Finding the thickness of a film with (110) faces that gives HgS (zinc blende) a chosen minimum direct gap

Our goal: tune the thickness of a film with (110) faces until the minimum direct gap of HgS (zinc blende) comes to 0.329 eV, to within 0.030 eV. Each run is a PBEsol calculation done in GPAW. Keep in mind that runs are possible only at 6.2, 10.4, 14.6 and 18.7 Å, and at no other setting.

Starting at 18.7 Å, we get 0.221 eV. Starting at the edge of the available settings gave a value below what we want. Nothing lies past that edge, so the search can only continue inward, with 10.4 Å. That run gives 0.543 eV. The runs at 10.4 Å and 18.7 Å bracket the target. At 14.6 Å, between them, we get 0.345 eV. This result is close enough to the target of 0.329 eV, which ends the search.